The question is at which biaxial strain in the (001) plane the band gap of ZrHf3O8 (P-4m2) reaches 5.04 eV, within 0.01 eV. This is answered by calculations with r2SCAN in GPAW 26.7.0. Apart from -3, -2, -1 and 0 %, no settings are accessible to the runs.

Starting at 0 %, the result is 4.96 eV. A result that is too low at the edge of the range leaves only one direction open. Accordingly, -2 % was chosen next, giving 5.09 eV. A straight line through the last two runs reaches the target at about -1.2 %. The nearest available setting is -1 %, which gives 5.04 eV. This falls within the tolerance, so the search is complete after three runs.

A summary of all runs, in the order of execution, is given here.

```json
[
  {"strain (%)": 0, "band gap (eV)": 4.96},
  {"strain (%)": -2, "band gap (eV)": 5.09},
  {"strain (%)": -1, "band gap (eV)": 5.04}
]
```